Locating a crystal of a given longitudinal speed of sound among crystals of three elements

Among 17 crystals of three elements, we look for a longitudinal speed of sound of 3.0 km/s, within 0.2 km/s, and run r2SCAN in the unnamed code on one candidate at a time.

The following table collects the mean nearest-neighbour distance of the candidates, taken from earlier calculations.

```
candidate  structure  mean nearest-neighbour distance (Å)
TaNbC2        P4/nmm                                2.223
Al2CoNi      Heusler                                2.477
Ga2InN3         Imm2                                1.977
Sc5InN6        P-3m1                                2.255
K2ICl         P4/mmm                                3.382
Ta2NbN3          P-6                                2.079
GaAlAs2         P3m1                                2.454
LiIr2Si      Heusler                                2.498
In2AsP          R-3m                                2.775
TiNbAl2       P4/mmm                                2.821
Mg2NbO3        P-3m1                                2.096
Hg4TeSe3        P3m1                                2.698
Zr4C3N         Pm-3m                                2.340
BiVO4         P4/nbm                                1.852
Co2IrSn3        Cmmm                                2.627
Ga3AlN4         R-3m                                2.079
Mg6TeSe5        P3m1                                2.592
```

Earlier work on crystals of three elements shows the longitudinal speed of sound mostly falling as the mean nearest-neighbour distance rises, so candidates with a larger mean nearest-neighbour distance are expected to have a lower longitudinal speed of sound.

For Ga2InN3, the first candidate, we obtain a longitudinal speed of sound of 6.7 km/s. Too high. The next candidate, Hg4TeSe3, has a larger mean nearest-neighbour distance (2.698 Å) and yields 2.9 km/s. With this result the search finds its crystal and stops after two runs.